The aim was to find, among 13 crystals that contain barium, a crystal with a minimum direct gap of 2.37 eV within 0.08 eV. Calculations used PBEsol in VASP 6.6.1, one candidate after another. The candidates and their mean nearest-neighbour distance, taken from earlier calculations, are given below.

| candidate | structure | mean nearest-neighbour distance (Å) |
|---|---|---|
| Ba3SeS2 | P-3m1 | 3.1894 |
| BaGaBO3F2 | P6_3/m | 1.7697 |
| Ba5In4Te4S7 | Imm2 | 2.6977 |
| BaMg2AsP | P3m1 | 2.7670 |
| Ba3TiO5 | I4/mcm | 2.2206 |
| BaHgF4 | R-3m | 2.4458 |
| Ba10As5Br4Cl | R-3m | 3.2825 |
| Ba3HfTi2O9 | P4/mmm | 2.1627 |
| BaMgSO | Cmcm | 2.3047 |
| Ba8P4H2O | I4/mmm | 2.7769 |
| Ba4NaSb3O | I4/mcm | 2.8397 |
| BaTaSbO6 | P312 | 2.0793 |
| K2BaGeO4 | I-4 | 2.1037 |

Earlier results for crystals that contain barium show that those with a larger mean nearest-neighbour distance mostly have a smaller minimum direct gap. We used this to guide the choice. The first calculation, for Ba3TiO5, gives 2.63 eV. The value is too high. The next candidate, BaMgSO, has a larger mean nearest-neighbour distance of 2.3047 Å and gives 2.51 eV. The result exceeds the target. Ba5In4Te4S7, with its larger mean nearest-neighbour distance of 2.6977 Å, gives 1.21 eV. The linear estimate for the mean nearest-neighbour distance is 2.3470 Å. Among those left, BaHgF4 is closest, at 2.4458 Å. Its value is 2.38 eV. Its value matches 2.37 eV within the tolerance, so this crystal is the one we looked for.